Using PBEsol in GPAW, I search for the biaxial strain in the (001) plane at which the strain normal to the plane of Ni4Si3Ge (Pm) equals -1.18 %, within 0.30 %. The settings at which I am able to carry out runs are -2.4, -1.2, +1.2 and +2.4 %.

My first run is at -2.4 %. The result is 2.79 %. My result is too high at this point. Since a crystal that is stretched in a plane usually gets thinner across it, the next setting should be +1.2 %. It gives -1.36 %. That is close enough to the target of -1.18 %, and I stop after two runs.